Which of 17 crystals of two elements has an elastic constant C11 of 284.47 GPa, to within 10.00 GPa? To answer this, candidates are calculated one after another with vdW-DF-cx in SIESTA.

The volume per atom of each candidate is known from earlier calculations and is listed below.

| candidate | structure | volume per atom (Å³) |
|---|---|---|
| Sn3N4 | Fd-3m | 13.811 |
| CuIr | WC type | 13.177 |
| HgSe | zinc blende | 28.598 |
| HfN | rock salt | 11.540 |
| Hf3N4 | Fd-3m | 13.134 |
| PbS | rock salt | 26.497 |
| Mg2Ge | antifluorite | 22.165 |
| SnSe2 | CdI2 type | 25.778 |
| TaGe | zinc blende | 24.314 |
| MgTe | rock salt | 26.613 |
| Rh2Bi | antifluorite | 19.892 |
| InP | zinc blende | 26.112 |
| MgSe | rock salt | 20.986 |
| Cd6Mo | Fm-3m | 21.023 |
| YPt3 | Cu3Au type | 16.935 |
| Sb2Se3 | R-3m | 27.232 |
| NiSi2 | fluorite | 13.414 |

Among crystals of two elements, a larger volume per atom has in earlier results mostly gone with a lower elastic constant C11, and the selection is guided accordingly. The search begins with InP, which gives 89.87 GPa. This is too low, so a crystal with a smaller volume per atom is taken next. The choice is YPt3, with a volume per atom of 16.935 Å³, and it gives 278.13 GPa. Accordingly, this is the crystal sought, and the search is concluded.